I look among 9 crystals that contain ruthenium for one with a c-axis phonon-limited resistivity at 300 K of 16.5 μΩ cm, to within 3.0 μΩ cm. Each candidate is calculated in turn with r2SCAN in the unnamed plane-wave code.

Table of Fermi velocity for the candidates, taken from earlier calculations:

| candidate | structure | mean Fermi velocity (×10⁵ m/s) |
|---|---|---|
| Nb2Ru | I4/mmm | 4.172 |
| AgRu3 | I4/mmm | 3.823 |
| Ta2RuW | P4/mmm | 4.264 |
| TiRu2Ge | P4/mmm | 3.557 |
| TaRuGe | P-6m2 | 6.200 |
| Al2CoRu | P4/mmm | 4.649 |
| AlRu | NiAs type | 6.621 |
| NbAlRu2 | P4/mmm | 4.785 |
| RhRu | WC type | 4.707 |

Earlier results for crystals that contain ruthenium show that those with a higher Fermi velocity mostly have a lower c-axis phonon-limited resistivity at 300 K. I use this to choose the next candidate. I start with NbAlRu2: 25.8 μΩ cm. Above target, so I go to TaRuGe, with a higher Fermi velocity of 6.200 ×10⁵ m/s, and get 23.2 μΩ cm. That is above the target. I move to a higher Fermi velocity and take AlRu (6.621 ×10⁵ m/s), which gives 1.7 μΩ cm. Stopping the search. The rule I followed, together with the results so far, points to a Fermi velocity between 6.200 ×10⁵ m/s and 6.621 ×10⁵ m/s for the crystal I am after. I have no untried candidate in that window. Of everything I computed, TaRuGe came closest, at 23.2 μΩ cm.